## Finding the biaxial strain in the (001) plane at which LiNbO3 (Pna2_1) reaches a given minimum direct gap

Calculations with PBEsol in Quantum ESPRESSO 7.5 are used to find the biaxial strain in the (001) plane that brings the minimum direct gap of LiNbO3 (Pna2_1) to 2.890 eV, within 0.020 eV. Calculations are available only at the following settings: -1.2, 0, +1.2 and +2.4 %.

Starting at 0 %, the value comes out as 3.146 eV. A second run is needed to find the direction, since the value is too high. At +1.2 % it gives 3.066 eV. The last step went the right way but not far enough, so the next run is at +2.4 %. It gives 2.891 eV. With this value inside the tolerance, the search is complete after three runs.